Search among crystals of space group Fm-3m for a given density of states near the Fermi level

We search 9 crystals of space group Fm-3m for a density of states near the Fermi level of 0.36 states/eV per atom, within 0.05 states/eV per atom. One candidate is calculated at a time, with PBE in CP2K. Earlier calculations give the volume per atom of every candidate. The values are listed below.

| candidate | volume per atom (Å³) |
|---|---|
| RbKCu2F6 | 14.032 |
| Ba2CdOsO6 | 15.058 |
| Li3Ga | 16.382 |
| Ti3Sn | 18.178 |
| Cs2WCl6 | 33.235 |
| Zr3Sn | 22.359 |
| AlW3 | 15.682 |
| Hf3Sn | 21.899 |
| ZrTaF6 | 18.177 |

For crystals of space group Fm-3m, earlier results link the two properties. Those with a larger volume per atom mostly have a higher density of states near the Fermi level. The next candidate is chosen on this basis. Candidate 1 is ZrTaF6, with a result of 0.81 states/eV per atom. This is too high. So a crystal with a smaller volume per atom is next: Ba2CdOsO6, with 15.058 Å³. It gives 0.50 states/eV per atom. Too high. We pick a candidate with a smaller volume per atom, RbKCu2F6 (14.032 Å³). The result is 0.36 states/eV per atom. The search is complete. This is the crystal it was looking for.